The question for this part of the work was at what thickness of a film with (001) faces the mean nearest-neighbour distance of BaCl2 (Pnma) comes to 3.0767 Å, within 0.0020 Å. We answered it with PET-OMat-S calculations in UPET. Our runs are restricted to 4.7, 9.4, 14 and 18.7 Å, which means any answer must come from among these points.

The first run, at 18.7 Å, gave 3.1124 Å. After the first run, made at an extreme of the range, came out too high, the direction of the search was fixed, and the following run at 9.4 Å produced 3.0760 Å. This lies within the tolerance, so the search ended here after two runs.